This search looks for the biaxial strain in the (0001) plane that gives ZnSnO3 (R3c) a volume per atom of 11.49 Å³, within 0.02 Å³. Each run is a calculation with rev-vdW-DF2 in CP2K. The calculations could be run only at -3.6, -2.4, -1.2 and 0 %.

We start at 0 %. The result is 11.79 Å³. So far the value is too high. Physics tells us that stretching a crystal usually gives it more volume. That points the search toward −1.2 %. The run there gives 11.63 Å³. A straight line through the last two runs reaches the target at about −2.3 %. The nearest available setting is −2.4 %, which gives 11.48 Å³. The value falls within the tolerance. With three runs, the search is complete.